### Determination of the share of Zr replaced by Pt at which ZrS2 (CdI2 type) reaches a target mean nearest-neighbour distance

Objective: find the share of Zr replaced by Pt at which the mean nearest-neighbour distance of ZrS2 (CdI2 type) reaches 2.46 Å within 0.01 Å. Each run is an r2SCAN+D3(BJ) calculation in VASP 6.6.1. Runs are available only at the following settings: 0, 33.3, 66.7 and 100 %.

At 66.7 %, the calculated value is 2.42 Å. Result too low. To establish the direction, the next run is at 0 %: 2.56 Å. From a linear estimate the target lies at about 48 %. At 33.3 %, the nearest available setting, the value is 2.46 Å. The search is terminated: the tolerance is satisfied after three runs.

Summary of all runs, in the order carried out:

| share replaced (%) | mean nearest-neighbour distance (Å) |
|---|---|
| 66.7 | 2.42 |
| 0 | 2.56 |
| 33.3 | 2.46 |